### Single layers: looking for a suitable ionisation energy

To find a crystal with an ionisation energy of 4.527 eV (within 0.080 eV) among 9 single layers, I ran optB86b-vdW calculations in VASP, one candidate after another. From earlier calculations, the band gap of each candidate is as follows:

\begin{tabular}{lr}
\hline
candidate & band gap (eV) \\
\hline
SnSe & 0.866 \\
WMoS4 & 1.776 \\
SnS2 & 1.521 \\
SnTe & 0.666 \\
SnS & 1.360 \\
HfS2 & 1.212 \\
BiSbTe3 & 0.807 \\
GeSe & 1.075 \\
InBiTeSe2 & 0.420 \\
\hline
\end{tabular}

I chose candidates with one trend in mind: in earlier results for single layers, those with a larger band gap tend to have a higher ionisation energy.

The search began with WMoS4, giving 5.977 eV. That is too high, so the next candidate had a smaller band gap: GeSe, at 1.075 eV. It gave 4.583 eV. So this is the crystal in question, and the search ended after two runs.